### Which of the crystals of space group Imm2 that contain germanium has the wanted minimum direct gap

Search among 15 crystals of space group Imm2 that contain germanium for a minimum direct gap of 0.59 eV, tolerance 0.09 eV. Each candidate run separately with PBEsol in GPAW 26.7.0. Earlier calculations give the formation energy of each candidate. They are listed below.

| candidate | formation energy (eV/atom) |
|---|---|
| Mg2Zn2SiGeO8 | −2.18 |
| SiGe9 | 0.01 |
| HfSiGeSnO8 | −2.32 |
| SiGeSn2O8 | −1.92 |
| Sc2GeTe2Se2 | −0.99 |
| HfSi2GeO8 | −2.55 |
| SiGe2SnO8 | −1.94 |
| Mg2Cd2SiGeO8 | −2.02 |
| SiGe5 | 0.01 |
| Ge2SnC3 | 0.53 |
| Si3Ge7 | 0.02 |
| ZrSi2GeO8 | −2.54 |
| Si5Ge | 0.01 |
| Si4GeSn | 0.09 |
| Si2Ge3SnN8 | −0.39 |

We pick using a trend seen before in crystals of space group Imm2 that contain germanium. Those with a higher formation energy mostly have a smaller minimum direct gap. The trend is not assumed beyond crystals of space group Imm2 that contain germanium.

First candidate: Si4GeSn. Minimum direct gap: 0.23 eV. Under target, so lower formation energy next. Candidate Si2Ge3SnN8, formation energy −0.39 eV/atom. Result: 2.22 eV. Over target, so higher formation energy next. Candidate Si3Ge7, formation energy 0.02 eV/atom. Result: 0.75 eV. Result: none. Wanted a crystal with a formation energy between 0.02 eV/atom and 0.09 eV/atom. This follows from the results so far and the rule that guided the search. No remaining candidate has a value there. Si3Ge7 was nearest, at 0.75 eV.